Among 15 crystals of space group P2_1 that contain oxygen, one with a formation energy of −3.6137 eV/atom, within 0.1000 eV/atom, is sought. The formation energy is calculated for one candidate at a time at the PBEsol level with VASP.

For each candidate, the mean nearest-neighbour distance obtained in earlier calculations is summarised in the table below.

| candidate | mean nearest-neighbour distance (Å) |
|---|---|
| La2YAlO6 | 2.016 |
| Cd3S3O10 | 1.658 |
| LaNbO4 | 2.000 |
| WSeO6 | 1.731 |
| ZrTiO4 | 1.986 |
| ZrMoO4 | 2.040 |
| Mg2AlInP2O10 | 1.667 |
| TiGeN2O | 1.802 |
| SiGeAs2O | 1.982 |
| ZrHf3O8 | 2.085 |
| LiAgCO3 | 1.537 |
| CaLiSiHO4 | 1.584 |
| AlPO4 | 1.563 |
| ZrHfO4 | 2.075 |
| HfTiO4 | 1.985 |

The choice of candidates is guided by earlier results for crystals of space group P2_1 that contain oxygen, in which those with a larger mean nearest-neighbour distance mostly show a lower formation energy.

1. A value of −1.3450 eV/atom is obtained for LiAgCO3, the first candidate.
2. The value exceeds the target, so a candidate with a larger mean nearest-neighbour distance is chosen. For SiGeAs2O (1.982 Å), −0.5409 eV/atom is obtained.
3. Contrary to expectation, the result for SiGeAs2O departs further from the target. The mean nearest-neighbour distance thus provides only a partial guide, and the search goes on. As the result is too high, ZrHf3O8 is calculated next, its mean nearest-neighbour distance of 2.085 Å being larger. It yields −3.6494 eV/atom.

This crystal is therefore the one sought, and the search was ended after three runs.